**Setting the mean nearest-neighbour distance of B6PN5 (Cm) by adjusting the biaxial strain in the (001) plane**

We look for the biaxial strain in the (001) plane that brings the mean nearest-neighbour distance of B6PN5 (Cm) to 1.6101 Å, allowing a deviation of 0.0010 Å. Each run uses PBE in VASP. Runs are possible at -2.4, -1.2, 0, +1.2 and +2.4 % and at no other setting.

Starting at 0 %, we obtain 1.6045 Å. The value so far is too low. Since stretching a crystal usually moves its atoms apart, the next setting to try is +2.4 %, which gives 1.6152 Å. From a straight line through the two latest points, the target should be near +1.3 %. At +1.2 %, the nearest possible setting, we get 1.6107 Å. That result is close enough to 1.6101 Å, and the search stops after three runs.